Our target is a volume per atom of 25.485 Å³, within 0.500 Å³, among 9 crystals of two elements. Candidates are calculated one at a time with LDA in Quantum ESPRESSO.

The mean atomic mass is already known for every candidate and is listed below.

<table>
<tr><th>candidate</th><th>mean atomic mass (u)</th></tr>
<tr><td>GeS2 (P6_3/mmc)</td><td>45.6</td></tr>
<tr><td>GeO2 (P4_2/mnm)</td><td>34.9</td></tr>
<tr><td>WS2 (CdI2 type)</td><td>82.7</td></tr>
<tr><td>CdSe (NiAs type)</td><td>95.7</td></tr>
<tr><td>CdSe (wurtzite)</td><td>95.7</td></tr>
<tr><td>ScBi (rock salt)</td><td>127.0</td></tr>
<tr><td>CuMo3 (Cu3Au type)</td><td>87.8</td></tr>
<tr><td>TaP (I4_1md)</td><td>106.0</td></tr>
<tr><td>YBi (rock salt)</td><td>148.9</td></tr>
</table>

Earlier work on crystals of two elements shows that their mean atomic mass and volume per atom mostly rise together: a higher mean atomic mass tends to mean a larger volume per atom. This informs our choice.

Calculating GeS2 first, we find a volume per atom of 17.407 Å³. Since the value is too low, the next candidate should have a higher mean atomic mass. We chose CuMo3, with 87.8 u, and found 13.960 Å³. Against expectation, the value for CuMo3 moved away from the target, so the mean atomic mass is only part of the picture. We continue nonetheless. Since the value is too low, the next candidate should have a higher mean atomic mass. We chose YBi, with 148.9 u, and found 29.456 Å³. From a linear estimate based on the last two results, the target corresponds to a mean atomic mass near 133.2 u. The closest remaining candidate is ScBi (127.0 u), which yields 25.268 Å³. This is within the tolerance of the target value, so this crystal is the one we were looking for, found after four runs.